**Strain along [010] under uniaxial stress needed to reach a target minimum direct gap in Li2NbBiO6 (Amm2)**

At which strain along [010] under uniaxial stress does the minimum direct gap of Li2NbBiO6 (Amm2) reach 0.46 eV, within 0.01 eV? This is answered here by calculations with PBE in VASP. For this question, results exist at -3, -1.5, 0, +1.5 and +3 % only.

The search starts at 0 %, and the value there is 0.42 eV.

The value falls short of the target, but from one run the direction cannot be known. A second run at +1.5 % gives 0.46 eV. Since this lies within the tolerance, the search is finished.